We search for the biaxial strain in the (001) plane that brings the in-plane stress of CdSe (zinc blende) to -0.463 GPa within 0.040 GPa, using PBEsol in VASP. Runs are available at -1, -0.5, +0.5 and +1 % and at no other setting.

Our first run uses +1 % and returns 0.417 GPa. It is known that more stretching needs more tensile stress. As the present result is too high, the search continues with +0.5 % and finds 0.210 GPa. The last two runs define a straight line that hits the target at about -1.13 %. We calculate at the nearest available setting, -1 %, which gives -0.438 GPa. This is within the tolerance, so the search ends.